**Selecting one of the crystals of space group Pmmn by its minimum direct gap**

In this exercise, the minimum direct gap of 8 crystals of space group Pmmn is calculated candidate by candidate with PBEsol in Quantum ESPRESSO 7.5, until one is found at 1.08 eV within 0.07 eV.

Earlier calculations provide the volume per atom for every candidate. These values are collected below.

| candidate | volume per atom (Å³) |
|---|---|
| ZrHfO4 | 11.0 |
| CaZnO2 | 11.5 |
| ZnPbS2 | 20.7 |
| HfTiO4 | 10.3 |
| HfSnO4 | 11.2 |
| Ta2S5 | 26.3 |
| Ta2Se5 | 30.9 |
| MgZnO2 | 9.5 |

For crystals of space group Pmmn, earlier results indicate that the minimum direct gap is mostly smaller where the volume per atom is larger. The choice of candidate is guided accordingly.

1. We begin with HfSnO4, for which the calculation gives 1.91 eV.
2. Since the value is too high, the next candidate should have a larger volume per atom. We choose ZnPbS2 (20.7 Å³), which gives 1.07 eV.

The result matches the target of 1.08 eV within the tolerance, so this is the crystal we were looking for.